# Choosing the biaxial strain in the (0001) plane that gives In4Se3S (P3m1) a wanted in-plane stress

This search concerns In4Se3S (P3m1) and its in-plane stress. The target is -2.01 GPa, with a tolerance of 0.20 GPa. The setting to vary is the biaxial strain in the (0001) plane, and the runs use MACE-MPA-0+D3(BJ) in MACE. The only settings that can be computed are -2, -1, +1 and +2 %.

A first calculation at +2 % yields 1.63 GPa. At this point the value is too high. The relevant fact is that more stretching needs more tensile stress. This points to +1 % as the next setting. The run gives 0.86 GPa.

A linear estimate from the last two runs puts the target near -2.7 %. The closest setting that can be used is -2 %. The run there gives -2.03 GPa. This value is close enough to -2.01 GPa. The search ends after three runs.